Using PBEsol in VASP 6.6.1, we look for the pressure at which the lattice parameter a of MnFeNi6 (P4/mmm) equals 3.461 Å to within 0.005 Å. We can run the calculation at 0, 2.5, 5 and 10 GPa, and at no other setting.

The search begins at 10 GPa, with a result of 3.447 Å. The result so far is too low, and pressure usually shortens the lattice parameters. On that basis the search continues with 5 GPa, which returns 3.470 Å. Settings 5 GPa and 10 GPa bracket the target of 3.461 Å, but neither result lies within the tolerance, and there is no available setting between them. The best we can report is 5 GPa, which gave 3.470 Å. Linear interpolation between the two places the target at about 7.0 GPa.